Out of 10 crystals that contain magnesium, which one has a band gap of 4.1 eV within 0.2 eV? Candidates are calculated one at a time with AM05 in Quantum ESPRESSO to answer this. These calculations start from structures that had already been relaxed with PBEsol. Each candidate comes with a known mean atomic mass, listed here.

| candidate | mean atomic mass (u) |
|---|---|
| MgAl4CdO8 (F-43m) | 27 |
| MgGaInO4 (R3m) | 39 |
| MgHg3Se4 (Pm) | 118 |
| Mg2HfSiAs4 (I-4) | 69 |
| MgHfAs2 (I-42d) | 88 |
| MgAuAs (P6_3mc) | 99 |
| MgSiN2 (Pna2_1) | 20 |
| CaMgC2O6 (R-3) | 18 |
| MgCrO2 (P4/mmm) | 27 |
| Mg2SiGeO6 (Cm) | 25 |

The choice of candidates is guided by earlier results for crystals that contain magnesium, in which a higher mean atomic mass has mostly gone together with a smaller band gap.

1. The search begins with MgCrO2, for which the band gap is 0.0 eV.
2. The result is too low, so a crystal whose mean atomic mass is lower comes next. That is CaMgC2O6 (18 u), which gives 5.1 eV.
3. A linear estimate from the last two results points to a mean atomic mass of roughly 20 u. The nearest remaining crystal is MgSiN2 (20 u), and its result is 4.1 eV.

This is the crystal we were looking for, so the search stops here.